Which of these 10 crystals of space group P4/mmm has a density of states near the Fermi level of 0.374 states/eV per atom, within 0.050 states/eV per atom? We find out by running PBE in SIESTA 5.4.2 on one candidate at a time. The structures we start from come out of an earlier relaxation with PBEsol, not with the method used here. We already know the mean atomic mass of every candidate, so we list it here:

\begin{tabular}{lr}
\hline
candidate & mean atomic mass (u) \\
\hline
V2CoAu & 89.45 \\
TiNb3 & 81.65 \\
Fe5Co2Ni2Pt & 70.96 \\
Al2CoRh & 53.95 \\
TiNbPb2O6 & 65.12 \\
La2VFeO6 & 48.06 \\
CuIr2W & 157.96 \\
Ba2TiTaO6 & 59.95 \\
Lu2NiSiS6 & 62.91 \\
LaMnGa2 & 83.32 \\
\hline
\end{tabular}

Earlier results for crystals of space group P4/mmm show that those with a higher mean atomic mass mostly have a higher density of states near the Fermi level. We use that to pick which candidate to try.

We start with Ba2TiTaO6, and its density of states near the Fermi level comes out at 0.212 states/eV per atom. Too low. We move to a higher mean atomic mass and take Fe5Co2Ni2Pt, whose mean atomic mass is 70.96 u. It gives 1.090 states/eV per atom. If we draw a straight line through the last two points, the target sits near a mean atomic mass of 61.98 u. The closest remaining candidate is Lu2NiSiS6, at 62.91 u, and it gives 0.393 states/eV per atom. So this is the crystal we are looking for, and we stop after three runs.